Density screening across crystals that contain nitrogen

Among 11 crystals that contain nitrogen, I searched for a density of 5.049 g/cm³ within 0.300 g/cm³, running LDA in VASP for one candidate at a time. The mean atomic mass of each candidate is already known:

```
candidate         mean atomic mass (u)
Ta2VN3 (R32)                     75.81
WMo3N2 (Imm2)                    83.28
Sc5GaN6 (P-62m)                  31.55
V3CN2 (R32)                      32.14
HfVCN (R3m)                      63.86
ScGa2N3 (I-4m2)                  37.74
AlGa3PN3 (P3m1)                  38.64
InN (NiAs type)                  64.41
HfWCN (P31m)                     97.09
RbScCuN2 (P-4m2)                 44.40
In2SbN (P-4m2)                   91.35
```

In crystals that contain nitrogen, the mean atomic mass and density have mostly moved together in earlier results: a higher mean atomic mass, a higher density. That is used to pick the next candidate. The calculated density of HfWCN, the first candidate, is 14.882 g/cm³. Too high, so next a crystal with a lower mean atomic mass: Sc5GaN6 (31.55 u), which gives 4.184 g/cm³. From a straight-line estimate the target should lie at a mean atomic mass of about 36.85 u. Next is ScGa2N3 (37.74 u), giving 5.227 g/cm³. That is close enough to 5.049 g/cm³ to be within the tolerance, so this crystal is the one sought.